Screening crystals of four elements for a target band gap

We looked for a crystal with a band gap of 2.663 eV, within 0.100 eV, among 12 crystals of four elements. Each candidate was calculated in turn with PBE0@PBE in GPAW. The atomic positions and cells had been relaxed with LDA before the present calculations were made. Before the search, the mean atomic mass of every candidate was available. These values are listed in the table that follows.

```
candidate	structure	mean atomic mass (u)
Na2TaNbO6	P4/mmm	42
ZnAlGaO4	R3m	32
Na3TaSb2O9	P-3m1	42
Ca2WMoO8	I-4	41
Cs2YAgF6	Fm-3m	58
K2WGeF12	Cmmm	35
YInAg2Se4	I-4	92
K2PtSeS	Pmmm	77
ZnCdSn2O6	R3	51
ZrHf2Ge3O9	P4/mmm	54
ZrSnPb2O6	R3m	72
Zn3BeCd4Te8	Pm	105
```

The selection was guided by earlier results for crystals of four elements, in which the band gap was mostly smaller where the mean atomic mass was higher.

1. A first calculation, for Na2TaNbO6, gave a band gap of 4.308 eV.
2. The value lay above the target. The next candidate therefore had a higher mean atomic mass: ZrSnPb2O6, with 72 u, which gave 5.109 eV.
3. For ZrSnPb2O6, the value moved away from the target rather than toward it. This showed that the mean atomic mass did not decide everything, and the search was continued. As the value was above the target, Zn3BeCd4Te8 was calculated next, having a higher mean atomic mass, 105 u. It gave 2.705 eV.

This result met the target of 2.663 eV within the tolerance, so the crystal sought had been identified after three runs.